Calculations with EAM in LAMMPS 22 Jul 2025 are used to determine the pressure at which Pt (fcc) attains a volume per atom of 14.57 Å³, to within 0.02 Å³. The search is confined to the settings 0, 2.5, 5 and 10 GPa, since these are the only ones at which a run can be made.

The search opens with a run at 0 GPa, which gives 15.06 Å³. It is known that pressure lowers the volume per atom. With the current value too high, this fixes the side on which the search must continue, and the run with 5 GPa returned 14.81 Å³. A linear estimate from the last two results places the target at about 9.8 GPa, so the next run is made at 10 GPa, the closest setting available, and gives 14.58 Å³. The result falls within the tolerance of the target, and the search is complete after three runs.